I want to find, among 9 films with (100) faces that contain molybdenum, one with a surface energy of 3.562 J/m², within 0.050 J/m². I compute the candidates one after another with r2SCAN in the unnamed plane-wave code. For each candidate the mean nearest-neighbour distance is available from earlier calculations and is listed here.

```json
[
  {"candidate": "Ag2Mo3(100)", "crystal structure": "C2/m", "film": "20.4 Å", "mean nearest-neighbour distance (Å)": 2.5577},
  {"candidate": "HfTiMo2Si4(100)", "crystal structure": "C2/m", "film": "6.3 Å", "mean nearest-neighbour distance (Å)": 2.4427},
  {"candidate": "Ti2MoGe2(100)", "crystal structure": "P4/mbm", "film": "13.2 Å", "mean nearest-neighbour distance (Å)": 2.5597},
  {"candidate": "W2MoSi6(100)", "crystal structure": "C2/m", "film": "15.6 Å", "mean nearest-neighbour distance (Å)": 2.5558},
  {"candidate": "TiMoN(100)", "crystal structure": "Imma", "film": "6.2 Å", "mean nearest-neighbour distance (Å)": 2.0130},
  {"candidate": "TiMo8(100)", "crystal structure": "I4/mmm", "film": "9.4 Å", "mean nearest-neighbour distance (Å)": 2.6095},
  {"candidate": "TaMo(100)", "crystal structure": "Cmmm", "film": "6.5 Å", "mean nearest-neighbour distance (Å)": 2.6277},
  {"candidate": "MoSiGe(100)", "crystal structure": "I4mm", "film": "11.5 Å", "mean nearest-neighbour distance (Å)": 2.5896},
  {"candidate": "VMoC(100)", "crystal structure": "I-4m2", "film": "8.3 Å", "mean nearest-neighbour distance (Å)": 2.0163}
]
```

I guide the choice by a trend seen in earlier results for films with (100) faces that contain molybdenum: those with a larger mean nearest-neighbour distance mostly have a higher surface energy. I start with MoSiGe(100). Its surface energy comes out as 2.441 J/m². Too low. The next candidate has a larger mean nearest-neighbour distance: TaMo(100) (2.6277 Å). The result is 3.565 J/m². With this crystal the target is met, and I end the search after two runs.